Selecting from crystals of space group P-4m2 by their minimum optical phonon frequencies

Calculations with PET-OMat-S, carried out in UPET for one candidate after another, are used to find which of 10 crystals of space group P-4m2 has a minimum optical phonon frequency of 72.95 cm⁻¹ within 4.00 cm⁻¹.

Each candidate has a bulk modulus known from earlier calculations. These values appear in the following table.

```
candidate    bulk modulus (GPa)
MoSiC2                   208.19
V3Fe3Co2                 193.02
Fe3Pd3Pt2                142.06
GeSn2C                    65.75
LiLa2NiSb4                60.75
Hf2CoNi3Si4              176.45
Al3Sb2As                  53.93
Ti3V3Tl2C2               150.39
Si14GeC                   91.04
TiPt2Mo5                 232.89
```

Previous results for crystals of space group P-4m2 indicate that a higher bulk modulus mostly comes with a higher minimum optical phonon frequency. Candidates are chosen with this in mind.

1. We begin with Ti3V3Tl2C2, which gives 86.15 cm⁻¹.
2. With the last value too high, Fe3Pd3Pt2 is taken next, as its bulk modulus (142.06 GPa) is lower. The calculation yields 80.30 cm⁻¹.
3. Being too high, the value points to a lower bulk modulus. Accordingly, Si14GeC (91.04 GPa) is calculated next, giving 107.72 cm⁻¹.
4. Here the rule of thumb fails, as the value for Si14GeC has moved away from the target. Other factors besides the bulk modulus must play a part, and further candidates are needed. Being too high, the value points to a lower bulk modulus. Accordingly, Al3Sb2As (53.93 GPa) is calculated next, giving 48.83 cm⁻¹.
5. According to a straight line through the two most recent results, the target corresponds to a bulk modulus of about 69.13 GPa. Of the crystals not yet calculated, GeSn2C, with 65.75 GPa, lies nearest, and it gives 74.34 cm⁻¹.

The crystal sought is therefore this one, found within the tolerance of the target after five runs.